Calculations with SIESTA, using vdW-DF-C09, are employed to determine the biaxial strain in the (0001) plane at which the strain normal to the plane of AlBO3 (R-3c) equals 1.233 % to within 0.200 %. Calculations are, however, available only at -3, -1.5, +1.5 and +3 %, so the answer must be drawn from these settings alone.

Starting at +1.5 %, one obtains -0.843 %. It is known that a crystal that is stretched in a plane usually gets thinner across it. As the result obtained so far is too low, the search moves accordingly to -3 %, where the value is 1.825 %. A linear estimate from the last two points places the target near -2.0 %, so the next run is at -1.5 %, the closest setting available. It gives 0.882 %. Thus no available setting reproduces the target of 1.233 % to within the tolerance. It lies between the values obtained for the adjacent settings -3 % and -1.5 %. The closer is -1.5 %, with 0.882 %, and interpolating in a straight line between the two gives about -2.1 %.